At which pressure does the maximum zone-centre phonon frequency without LO shift of ScTiN2 (P4/mmm) reach 605.6 cm⁻¹, within 3.0 cm⁻¹? PET-OMat-S calculations in UPET answer this. The set of possible settings consists of 0, 5, 10 and 15 GPa and nothing in between.

The first run, at 15 GPa, gives 641.6 cm⁻¹.

We start at the end of the available settings, and the value comes out too high. The remaining settings all lie on one side, so we take 5 GPa next and find 603.7 cm⁻¹.

The result meets the target 605.6 cm⁻¹ within the tolerance, and we stop here after two runs.

Between the runs, an interpolation places the exact value of 605.6 cm⁻¹ near 5.50 GPa.